## Tuning the mean nearest-neighbour distance of CoNiAu2Sn4 (C2/m) through the biaxial strain in the (001) plane

The question was which biaxial strain in the (001) plane brings the mean nearest-neighbour distance of CoNiAu2Sn4 (C2/m) to 2.6181 Å, give or take 0.0040 Å. I answered it with SevenNet-l3i5 runs in SevenNet 0.13.0. Keep in mind that the settings are limited to -4.5, -3, -1.5 and 0 %.

The starting point was 0 %, which gave 2.6411 Å. So far the value is too high. Since stretching a crystal usually moves its atoms apart, the next setting should be -3 %. It gives 2.6105 Å.

-3 % and 0 % give results on either side of the target. So I went to -1.5 % in between, which gave 2.6312 Å. -3 % and -1.5 % are neighbours among the settings. The target of 2.6181 Å lies between their results, but neither is within the tolerance. The closest is -3 %, with 2.6105 Å. A straight line between the two reaches the target at about -2.4 %.